Calculations with MACE-MPA-0 in MACE 0.3.16 are used to find which of 13 crystals that contain zinc has a mean nearest-neighbour distance of 2.09 Å to within 0.03 Å, treating one candidate at a time.

For all candidates, the mean atomic mass is available beforehand, as listed below.

| candidate | structure | mean atomic mass (u) |
|---|---|---|
| ZnCoTe2 | R3m | 94.88 |
| MnZnSeS | P3m1 | 57.84 |
| Na2ZnGeO4 | Pmm2 | 31.00 |
| MgZn3S4 | P-43m | 43.59 |
| ZnAl2FeNi2 | Pm | 48.76 |
| Zn3HgTe2SeS | P3m1 | 95.37 |
| ZnAl2Ni | P2_1/m | 44.51 |
| ZnBeCd2Se4 | Pm | 76.89 |
| Zn3SiGe2P6 | C2 | 46.28 |
| ZnCdPb6Se8 | P2/m | 128.30 |
| Na2ZnO2 | P2_1/c | 28.67 |
| ZnSb2 | Pa-3 | 102.97 |
| ZnAlCo | half-Heusler | 50.43 |

The choice of the next candidate is guided by earlier results for crystals that contain zinc, in which a higher mean atomic mass is mostly accompanied by a larger mean nearest-neighbour distance.

1. The first crystal taken up is ZnSb2, and its mean nearest-neighbour distance is found to be 2.79 Å.
2. Since the value exceeds the target, the next candidate should have a lower mean atomic mass. The calculation for Na2ZnO2, whose mean atomic mass is 28.67 u, gives 2.11 Å.

With this result inside the tolerance, the search identifies this crystal as the one sought.